Question: at which pressure does the volume per atom of SnS2 (P6_3mc) reach 20.280 Å³, within 0.200 Å³? Calculations with r2SCAN+D3(BJ) in VASP 6.6.1 answer it. The only available settings are 0, 2, 4, 6 and 8 GPa.

A first run at 4 GPa yields 20.913 Å³.
The current result is too high. This points to 6 GPa, because pressure lowers the volume per atom, and the run at 6 GPa gives 20.291 Å³.
With this result inside the tolerance, the search is complete.